This search targets a lattice parameter c of 30.288 Å (within 0.010 Å) for TaNb3N4 (R-3m), varying the pressure. All runs use PBE in VASP 6.6.1. Runs can be performed at 0, 2, 4 and 8 GPa, but not at any intermediate setting.

Starting at 0 GPa, we obtain 30.537 Å. Given that pressure usually shortens the lattice parameters, we step from a result that is too high to 2 GPa. There we find 30.474 Å.

By a linear estimate the target lies near 7.9 GPa. The nearest setting we can use is 8 GPa, which gives 30.288 Å. That result meets the target of 30.288 Å within the tolerance, and we stop after three runs.